For TiWO5 (Pm), the question was which strain along [001] under uniaxial stress would bring the density to 6.228 g/cm³, within 0.008 g/cm³. Runs with PBEsol in VASP were made to settle it. The available settings were -3.6, -2.4, -1.2 and 0 %, and no calculations were made between or beyond them.

At −3.6 %, the first calculation gave 6.378 g/cm³. At this stage the value was too high. It is known that stretching a crystal usually lowers its density. The search therefore continued with −2.4 %, and the result was 6.328 g/cm³.

The linear estimate from the last two runs was about 0.0 %. The closest setting available was 0 %, and it gave 6.224 g/cm³. This was within the tolerance of the target, and the search ended after three runs.

Each of the runs above appears in the table below, listed in the order of calculation.

| strain (%) | density (g/cm³) |
|---|---|
| −3.6 | 6.378 |
| −2.4 | 6.328 |
| 0 | 6.224 |